Runs at different values of the biaxial strain in the (001) plane were performed with r2SCAN in VASP in order to bring the effective electron mass of Li2CN2 (I4/mmm) to 0.699 mₑ, within 0.005 mₑ. The settings accessible to the calculations are restricted to -3, -1.5, 0, +1.5 and +3 %.

The initial run is performed at 0 % and gives 0.725 mₑ. The result exceeds the target. The direction of change cannot be inferred from one run alone, so a second run is made at +3 %. It gives 0.776 mₑ.

Assuming a linear dependence between the last two points, the target would be reached at about -1.5 %. At -1.5 %, the nearest setting available, 0.701 mₑ is obtained. This is within the tolerance of the target, 0.699 mₑ, and the search was ended after three runs.